## Finding the share of S replaced by Cl that gives TaCu3S4 (P-43m) a set lattice parameter a

At which share of S replaced by Cl does the lattice parameter a of TaCu3S4 (P-43m) come to 5.5787 Å? We accept results within 0.0050 Å. The calculations use SevenNet-l3i5 in SevenNet 0.13.0. The runs are limited to 0, 6.25, 12.5 and 25 %.

At 25 %, the first run gives 5.6750 Å. The search started at one end of the range, and the result was too high. That leaves only the settings on one side. I chose 6.25 % for the next run. The result was 5.5633 Å. The target falls between the runs at 6.25 % and 25 %. The next run is at 12.5 %, in between. It gives 5.5885 Å. The settings 6.25 % and 12.5 % are neighbours. The target of 5.5787 Å lies between their results. Neither result is within the tolerance. The closest one is 12.5 %, with 5.5885 Å. A straight line between the two results reaches the target at about 10.1 %.